Question: which of these 9 crystals that contain potassium reaches a minimum optical phonon frequency of 96.6 cm⁻¹, within 3.0 cm⁻¹? We answer it with PBEsol in VASP, one candidate per run. We already know the bulk modulus of every candidate from earlier calculations:

| candidate | bulk modulus (GPa) |
|---|---|
| KNa2Bi (Heusler) | 18.15 |
| K2TaSbO6 (Fm-3m) | 185.43 |
| K2Mg2SbP (P4mm) | 27.08 |
| KLi2AsO4 (I-42m) | 57.71 |
| KIrS2 (P-3m1) | 77.86 |
| K2BaGeO4 (I-4) | 40.00 |
| KLuTe2 (R-3m) | 31.01 |
| K2PtC2 (P-3m1) | 43.36 |
| KInSe2 (I4/mcm) | 23.22 |

This rule holds for crystals that contain potassium in earlier results: if the bulk modulus is higher, the minimum optical phonon frequency is mostly higher too. It guides the search.

The search begins with KNa2Bi, which gives 81.4 cm⁻¹. This is too low. So we pick a crystal with a higher bulk modulus: K2BaGeO4, with 40.00 GPa. It gives 24.8 cm⁻¹. The rule of thumb fails for K2BaGeO4. Its result moved away from the target. So the bulk modulus alone does not decide it. We go on. Since the value is too low, K2TaSbO6 is taken next for its higher bulk modulus of 185.43 GPa. The result is 139.9 cm⁻¹. This is too high. So we pick a crystal with a lower bulk modulus: KIrS2, with 77.86 GPa. It gives 98.5 cm⁻¹. This matches the target of 96.6 cm⁻¹. The search ends here.